**Cs2O (R-3m): determination of the biaxial strain in the (0001) plane required for a specified band gap**

We require the biaxial strain in the (0001) plane that brings the band gap of Cs2O (R-3m) to 0.962 eV (tolerance 0.010 eV). Runs were made with the unnamed plane-wave code at the PBEsol level. For this study, calculations are possible at -1.2, 0, +1.2 and +2.4 % and at no other setting.

At -1.2 % the result is 0.983 eV. Because the first setting was at the edge of the range and its value was too high, the remaining settings all lie in one direction. +1.2 % follows and returns 0.873 eV. The results at -1.2 % and +1.2 % straddle the target. A run at 0 %, in between, gives 0.929 eV. No setting meets the tolerance. The target of 0.962 eV lies between the results for -1.2 % and 0 %, which are neighbouring settings, but neither is close enough. The nearer is -1.2 %, at 0.983 eV. A straight line between the two results reaches the target at about -0.7 %.